At which biaxial strain in the (010) plane does the mean nearest-neighbour distance of TaVNi6 (Pmm2) reach 2.4262 Å? A deviation of 0.0020 Å is allowed. The runs use SOGGA in VASP. The settings at which a calculation may be performed are restricted to 0, +1.2, +2.4 and +3.6 %.

Start at 0 %. The result is 2.4483 Å.

The first value was too high. It came from a setting at the end of the range. Every other setting lies on the same side. We try +2.4 % and get 2.4270 Å.

The target is met within the tolerance. That ends the search after two runs.